**MgP4 (P2_1/c): setting the lattice parameter b by share of P replaced by As**

At which share of P replaced by As does the lattice parameter b of MgP4 (P2_1/c) reach 5.106 Å, within 0.020 Å? We answer this with PBEsol calculations in VASP. Runs are only possible at the settings 0, 12.5, 50, 75 and 100 %.

Starting at 100 %, the result is 5.447 Å. 50 % is tried next and gives 5.251 Å. It was the only direction left, because the first run used an extreme setting and its value was too high. The last two runs, joined by a straight line, point to about 13 %. The closest setting we can use is 12.5 %, giving 5.104 Å. The result lies within the tolerance, and the search ends after three runs.